## Adjustment of biaxial strain in its plane to reach the required film height of NbCoTe2 (single layer)

The objective was a film height of 4.61 Å (tolerance 0.01 Å) for NbCoTe2 (single layer), adjusted through the biaxial strain in its plane. Runs were done in the unnamed code with r2SCAN. The calculations could be set up at -2, -1, 0, +1 and +2 % and at no other settings.

At 0 %, the initial run yielded 4.68 Å. Too high. A further run at +1 % was made to establish the direction and returned 4.65 Å. A linear estimate from the last two results put the target at about +2.3 %. The run was made at +2 %, the closest setting, and gave 4.61 Å. The result met the target of 4.61 Å within the tolerance, so no further runs were made.